The question here is which biaxial strain in the (0001) plane gives ZrHf2SeS5 (P3m1) a mean nearest-neighbour distance of 2.5687 Å, to within 0.0010 Å. Calculations with MACE-MPA-0+D3(BJ), run in MACE, are used to answer it. Within this protocol, a run can be made at each of -1.5, -0.75, 0, +0.75 and +1.5 %, and at no setting outside this list.

The first run, at -0.75 %, gives 2.5518 Å. Because stretching a crystal usually moves its atoms apart, a result that is too low tells us which side to search next. The protocol takes +0.75 % and obtains 2.5629 Å. From the last two results a linear estimate of +1.53 % follows. The nearest available setting to this is +1.5 %, which gives 2.5686 Å. The result lies close enough to the target of 2.5687 Å, and the search stops after three runs.

Each run mentioned above appears once in the table below, in the order of execution.

```
strain (%)	mean nearest-neighbour distance (Å)
-0.75	2.5518
0.75	2.5629
1.5	2.5686
```